The density of states near the Fermi level of 10 crystals of space group R-3m is calculated one candidate at a time, with optB88-vdW in VASP, until one reaches 0.627 states/eV per atom within 0.030 states/eV per atom. The structures used here were relaxed with PBE in advance. Known mean atomic mass of the candidates:

```json
[
  {"candidate": "NaNbO2", "mean atomic mass (u)": 36.97},
  {"candidate": "TaVSi2", "mean atomic mass (u)": 72.02},
  {"candidate": "Hf3Ti2N5", "mean atomic mass (u)": 70.12},
  {"candidate": "AlNi", "mean atomic mass (u)": 42.84},
  {"candidate": "AlCuTe2", "mean atomic mass (u)": 86.43},
  {"candidate": "IrRu", "mean atomic mass (u)": 146.64},
  {"candidate": "TaVC2", "mean atomic mass (u)": 63.98},
  {"candidate": "Nb2Co3Ag", "mean atomic mass (u)": 78.41},
  {"candidate": "Cu3Pt2", "mean atomic mass (u)": 116.16},
  {"candidate": "TaVGe2", "mean atomic mass (u)": 94.29}
]
```

The choice is guided by earlier results for crystals of space group R-3m: a higher mean atomic mass usually comes with a higher density of states near the Fermi level.

Nb2Co3Ag is calculated first and gives 1.748 states/eV per atom. Too high. Next is a crystal with a lower mean atomic mass: NaNbO2, at 36.97 u. It gives 0.360 states/eV per atom. The last two results, joined by a straight line, suggest a mean atomic mass of about 44.94 u. The nearest candidate still available is AlNi at 42.84 u. It gives 0.393 states/eV per atom. The result lies below the target, so Hf3Ti2N5 is tried next, as its mean atomic mass is higher (70.12 u). It gives 0.406 states/eV per atom. The value falls short of the target, so the next candidate has a higher mean atomic mass. TaVSi2, at 72.02 u, gives 0.827 states/eV per atom. After five runs, no crystal was found. The results so far and the guiding rule place the mean atomic mass of the wanted crystal between 70.12 u and 72.02 u. None of the remaining candidates lies in this interval. The nearest value was that of TaVSi2, 0.827 states/eV per atom.